The question is at which biaxial strain in the (001) plane the isotopically pure lattice thermal conductivity at 300 K of Mg3BN3 (P4/mmm) reaches 19 W/(m K), within 1 W/(m K). I answered it with PBEsol calculations in Quantum ESPRESSO. Runs are limited to -3, -2, -1 and 0 %, and no other settings are available.

I started at 0 % and got 16 W/(m K).
Since the first run used an extreme setting and its value was too low, the search can only move one way from there. The next run, with -2 %, gave 23 W/(m K).
Drawing a straight line through the last two results puts the target at roughly -0.9 %. The closest available setting, -1 %, gives 19 W/(m K).
That's within the tolerance, so the search is done.